Among 12 crystals that contain barium, a crystal with a formation energy of -1.88 eV/atom ± 0.09 eV/atom is sought. Candidates are calculated one after another using SIESTA at the PBEsol level.

The table below lists the volume per atom of the candidates, as determined in earlier calculations.

<table>
<tr><th>candidate</th><th>volume per atom (Å³)</th></tr>
<tr><td>BaMg2Bi2 (P-3m1)</td><td>33.7</td></tr>
<tr><td>Ba3PbO (Pm-3m)</td><td>32.0</td></tr>
<tr><td>BaCdSbF (P4/nmm)</td><td>25.0</td></tr>
<tr><td>BaSr2Zr2SnO9 (Cmmm)</td><td>14.1</td></tr>
<tr><td>Ba2LaTaO6 (Pmm2)</td><td>17.7</td></tr>
<tr><td>Ba2TiNbO6 (Fm-3m)</td><td>13.1</td></tr>
<tr><td>Ba2TiNbS6 (P-3m1)</td><td>22.2</td></tr>
<tr><td>Ba2ZnBiAs (Ima2)</td><td>33.1</td></tr>
<tr><td>BaSrZr2O6 (Fm-3m)</td><td>14.4</td></tr>
<tr><td>Ba3In2O6 (I4/mmm)</td><td>17.4</td></tr>
<tr><td>Ba2MoO4 (I4/mmm)</td><td>15.3</td></tr>
<tr><td>Ba3Zr2SnO9 (Cmmm)</td><td>14.5</td></tr>
</table>

The choice of candidates is guided by earlier results for crystals that contain barium, in which a larger volume per atom mostly goes with a higher formation energy.

A first calculation for BaSr2Zr2SnO9 gave a formation energy of -3.19 eV/atom.

As the last result is too low, BaCdSbF, with a larger volume per atom (25.0 Å³), was calculated next and gave -1.92 eV/atom.

A suitable crystal has been found in BaCdSbF, with -1.92 eV/atom, after two runs in total.